To identify which of 8 films with (10-11) faces reaches a band gap of 6.09 eV, within 0.20 eV, the candidates are calculated in turn with PBEsol in VASP 6.6.1.

Earlier calculations give the following values of the mean nearest-neighbour distance for the candidates.

\begin{tabular}{lrrr}
\hline
candidate & crystal structure & film & mean nearest-neighbour distance (Å) \\
\hline
SnP3(10-11) & R-3m & 10.9 Å & 2.33 \\
Y4Sc2C3(10-11) & – & 9 Å, Sc at the surface & 2.31 \\
PdIr(10-11) & R-3m & 7.1 Å & 2.63 \\
BeF2(10-11) & P6\_222 & 13.3 Å & 1.52 \\
Ni2Pt(10-11) & P-3m1 & 10.7 Å & 2.43 \\
NaNbO3(10-11) & R-3 & 13.3 Å & 1.96 \\
Al2O3(10-11) & R-3c & 3.9 Å & 1.73 \\
BaCd2Sb2(10-11) & – & 7 Å, Ba at the surface & 2.92 \\
\hline
\end{tabular}

Among films with (10-11) faces, a smaller band gap is mostly seen where the mean nearest-neighbour distance is larger, according to earlier results. This guides the selection.

PdIr(10-11) is calculated first and yields 0.00 eV. Too low a value is obtained, so the search moves to a smaller mean nearest-neighbour distance. For BeF2(10-11), with 1.52 Å, the result is 6.08 eV. This crystal matches the target of 6.09 eV, and the search is stopped.